The task is to find the biaxial strain in the (0001) plane at which WMoSeS3 (P3m1) has a mean nearest-neighbour distance of 2.4178 Å, to within 0.0010 Å. The calculations use PBE+D3(BJ) in GPAW 26.7.0. The data set covers the settings -1.2, 0, +1.2 and +2.4 % and no others.

We begin at +2.4 %, where the calculation gives 2.4419 Å.

The value so far is too high. Since stretching a crystal usually moves its atoms apart, the next setting to try is 0 %, which gives 2.4251 Å.

A straight line through the last two runs reaches the target at about −1.0 %. The nearest available setting is −1.2 %, which gives 2.4175 Å.

Since this lies within the tolerance, the search is finished.